### The maximum zone-centre phonon frequency without LO shift of crystals of space group Fm-3m and the search for a target value

For 13 crystals of space group Fm-3m, a maximum zone-centre phonon frequency without LO shift of 249.8 cm⁻¹ is sought, within 30.0 cm⁻¹. One candidate at a time is calculated, using SevenNet-0 in SevenNet.

For each candidate, mean nearest-neighbour distance has already been calculated. The results are given in the table.

```json
[
  {"candidate": "K2NbVO6", "mean nearest-neighbour distance (Å)": 2.112},
  {"candidate": "Ba2NbAlO6", "mean nearest-neighbour distance (Å)": 2.172},
  {"candidate": "K2CuPbI6", "mean nearest-neighbour distance (Å)": 3.121},
  {"candidate": "Cs3PBr6", "mean nearest-neighbour distance (Å)": 2.967},
  {"candidate": "HfNbCl6", "mean nearest-neighbour distance (Å)": 2.445},
  {"candidate": "Fe3Si", "mean nearest-neighbour distance (Å)": 2.427},
  {"candidate": "BaTi2SnO6", "mean nearest-neighbour distance (Å)": 2.161},
  {"candidate": "NaPb2Se6I", "mean nearest-neighbour distance (Å)": 2.801},
  {"candidate": "La2HfFeS6", "mean nearest-neighbour distance (Å)": 2.474},
  {"candidate": "Ca2TiBiO6", "mean nearest-neighbour distance (Å)": 2.162},
  {"candidate": "HfNbIr6", "mean nearest-neighbour distance (Å)": 2.788},
  {"candidate": "HfTiGe2O6", "mean nearest-neighbour distance (Å)": 2.126},
  {"candidate": "La2ZrCuS6", "mean nearest-neighbour distance (Å)": 2.556}
]
```

Earlier results are available for crystals of space group Fm-3m. They show that those with a larger mean nearest-neighbour distance mostly have a lower maximum zone-centre phonon frequency without LO shift, and the candidates are chosen accordingly.

For Ca2TiBiO6, taken first, a maximum zone-centre phonon frequency without LO shift of 764.1 cm⁻¹ is found. The value is too high. The next candidate, NaPb2Se6I, has a larger mean nearest-neighbour distance (2.801 Å). For it, 248.5 cm⁻¹ is obtained. This crystal is accordingly the one looked for, and no further crystals are examined.